**A screen of crystals of space group C2 by transverse speed of sound**

The question here is which of 12 crystals of space group C2 reaches a transverse speed of sound of 3.45 km/s, within 0.10 km/s. Candidates are calculated one after the other with PET-OMat-S, using UPET.

Listed below is the volume per atom for each candidate, known from calculations carried out earlier.

```
candidate      volume per atom (Å³)
Ta2Nb3N5                      11.05
Ga4Ag2As2Se3S                 24.60
Al3GaRu2                      14.14
GeSnPb6C4                     24.36
HfTiSi2Ge2                    16.19
Ti3GeO8                       23.95
CaMgHN                        13.37
Al6Sb2AsP3                    24.14
Zn2Sn2As3P                    25.51
HfWSi2Ge2                     15.67
Ga3InHg2Se8                   28.21
KMnP2S7                       24.87
```

Among crystals of space group C2, earlier results suggest that the transverse speed of sound mostly falls as the volume per atom rises. The search uses this to choose the next candidate.

1. KMnP2S7 is calculated first, with a result of 1.77 km/s.
2. The last result is too low, so a crystal with a smaller volume per atom is next: HfWSi2Ge2, whose volume per atom is 15.67 Å³. It gives 3.12 km/s.
3. Drawing a straight line through the last two points gives a volume per atom of roughly 13.42 Å³ for the target, and the nearest remaining candidate, CaMgHN (13.37 Å³), yields 4.54 km/s.
4. By a linear estimate from the last two results, the target corresponds to a volume per atom near 15.14 Å³. The closest remaining candidate is Al3GaRu2 (14.14 Å³), which yields 3.54 km/s.

This is the crystal that was looked for, found after four runs.